We look for the biaxial strain in the (0001) plane that brings the density of In2O3 (R-3c) to 7.06 g/cm³ (tolerance 0.01 g/cm³), using PET-OMat-S+D3(BJ) in UPET. Runs are possible only at -2, -1, 0, +1 and +2 %.

A run at -1 % opens the search with 7.13 g/cm³. The value so far is too high. Since stretching a crystal usually lowers its density, the next run uses +1 %. It gives 7.00 g/cm³. By a straight line through the two latest runs, the target falls at about +0.1 %. The closest setting, 0 %, yields 7.07 g/cm³. This meets the target of 7.06 g/cm³ within the tolerance, and the search stops.